Among 11 crystals that contain carbon, we look for one whose mean nearest-neighbour distance comes to 2.2780 Å, allowing 0.0100 Å. The mean nearest-neighbour distance is obtained with PBEsol in the unnamed code, candidate by candidate.

The following table gives the mean atomic mass, known already, for all candidates.

| candidate | mean atomic mass (u) |
|---|---|
| NbRuCN (R3m) | 55 |
| Hf3C2N (I4/mmm) | 96 |
| TiNb2CN2 (P3m1) | 46 |
| VW2CN2 (Amm2) | 76 |
| NbVC2 (R-3m) | 42 |
| Zr2CN (R-3m) | 52 |
| Nb2SbC (P6_3/mmc) | 80 |
| HfTiAl3C4 (P-6m2) | 39 |
| TaSiC2 (P6_3mc) | 58 |
| Ti2TaC3 (P-3m1) | 52 |
| ScCN (C2/m) | 24 |

For crystals that contain carbon, earlier results link a higher mean atomic mass to a larger mean nearest-neighbour distance in most cases. The choice of the next candidate follows this rule. A first calculation, for TiNb2CN2, yields a mean nearest-neighbour distance of 2.1634 Å. Below the target as it is, this result calls for a crystal with a higher mean atomic mass. The choice falls on TaSiC2, with 58 u, which gives 1.9555 Å. Against expectation, the calculation for TaSiC2 leads away from the target. Since the mean atomic mass does not account for everything, more candidates have to be tried. Since the value falls short of the target, the search moves to Hf3C2N, whose mean atomic mass of 96 u is higher. Its result is 2.2780 Å. Here the target of 2.2780 Å is met, and the crystal in question has been found after three runs.